### Screening crystals of four elements for a target density

Goal: find one of 11 crystals of four elements with a density of 3.81 g/cm³, within 0.20 g/cm³. Candidates are calculated one by one with PBE in VASP. Candidates and their known mean atomic mass:

| candidate | structure | mean atomic mass (u) |
|---|---|---|
| TaVMoP3 | P3m1 | 70.13 |
| TaV2SbO10 | Pm | 40.33 |
| Na2Li2B2O5 | P1 | 14.68 |
| Ca3Cu2Cl2O4 | I4/mmm | 34.75 |
| La2AlPtSn2 | Imm2 | 122.88 |
| Al8GaInAs10 | Cm | 57.48 |
| KZr2BiO6 | P4/mmm | 52.65 |
| Ti4Co4SbAs3 | P-43m | 64.48 |
| Cd4TeSe2S | P3m1 | 95.91 |
| FeCo3Ni3Pd5 | P31m | 78.40 |
| Sn4TeSeS2 | Pmmm | 93.19 |

Among crystals of four elements, a higher mean atomic mass mostly goes with a higher density. Earlier results show this, and the search uses it.

The search begins with KZr2BiO6, which gives 6.09 g/cm³. The result is above the target. Next is Na2Li2B2O5, whose mean atomic mass is lower, at 14.68 u. It gives 2.31 g/cm³. A straight line through the last two results points to a mean atomic mass of about 29.75 u. So Ca3Cu2Cl2O4, with 34.75 u, is next. This gives 3.84 g/cm³. The search is complete. This is the crystal it was looking for.